WSeS (single layer): setting the band gap by means of the strain along a shortest lattice vector under uniaxial stress

The question is at which strain along a shortest lattice vector under uniaxial stress the band gap of WSeS (single layer) reaches 1.80 eV, within 0.01 eV. Calculations with LAK in VASP provide the answer. The underlying structures are those obtained from an earlier relaxation with PBE. Calculations are available only at 0, +0.75, +1.5 and +2.25 %, so the search is confined to these settings.

At +2.25 %, the initial run yields 1.72 eV. With the first run placed at one end of the range of settings and its result too low, the remaining candidates all lay on one side, and the following run, at +1.5 %, gave 1.76 eV. The straight line connecting the two latest results crosses the target at about +0.75 %, and the nearest available choice, +0.75 %, gives 1.81 eV. This lies within the tolerance, and the search ended there.